### Target maximum atomic spin moment within crystals of three elements

Target: a maximum atomic spin moment of 3.622 μB within 0.100 μB, among 12 crystals of three elements. Each candidate is calculated in turn with r2SCAN in VASP.

Each candidate's mean nearest-neighbour distance is already known from earlier calculations:

```json
[
  {"candidate": "VCdO3", "structure": "Cmcm", "mean nearest-neighbour distance (Å)": 1.867},
  {"candidate": "Ti3VO8", "structure": "Immm", "mean nearest-neighbour distance (Å)": 1.936},
  {"candidate": "ThFePb", "structure": "P-62m", "mean nearest-neighbour distance (Å)": 2.948},
  {"candidate": "BaVO3", "structure": "cubic perovskite", "mean nearest-neighbour distance (Å)": 2.132},
  {"candidate": "MnGaPt2", "structure": "Heusler", "mean nearest-neighbour distance (Å)": 2.679},
  {"candidate": "CsMnI3", "structure": "P6_3/mmc", "mean nearest-neighbour distance (Å)": 3.156},
  {"candidate": "GdRu2Pb2", "structure": "I4/mmm", "mean nearest-neighbour distance (Å)": 2.800},
  {"candidate": "MnFe2Pt", "structure": "P-6m2", "mean nearest-neighbour distance (Å)": 2.659},
  {"candidate": "CsNiF3", "structure": "cubic perovskite", "mean nearest-neighbour distance (Å)": 2.261},
  {"candidate": "RbFeCl3", "structure": "P6_3/mmc", "mean nearest-neighbour distance (Å)": 2.689},
  {"candidate": "CdFe2O4", "structure": "I4_1/amd", "mean nearest-neighbour distance (Å)": 2.049},
  {"candidate": "CaRuO3", "structure": "cubic perovskite", "mean nearest-neighbour distance (Å)": 2.111}
]
```

Among crystals of three elements, those with a larger mean nearest-neighbour distance have mostly had a larger maximum atomic spin moment in earlier results, which guides the search. First candidate: VCdO3, 1.021 μB. Below the target, so a larger mean nearest-neighbour distance is tried next. MnFe2Pt, at 2.659 Å, gives 3.612 μB. This crystal is the one looked for, and the search ends here.